### Controlling the band gap of Na2LaYO4 (C2/m) through the strain along [100] under uniaxial stress

The question addressed here was at which strain along [100] under uniaxial stress the band gap of Na2LaYO4 (C2/m) would equal 3.97 eV to within 0.01 eV. It was answered with PBEsol calculations in SIESTA 5.4.2. The grid of settings comprised -3, -2, -1 and 0 % only.

Starting at 0 %, we obtained 3.85 eV.

Since the result from the extreme setting used first was too low, all remaining candidates lay on one side of it. The run with −1 % followed and yielded 3.89 eV.

A straight line through the last two runs reached the target at about −3.0 %. The nearest available setting was −3 %, which gave 3.97 eV.

The result met the target of 3.97 eV within the tolerance, so no further runs were made.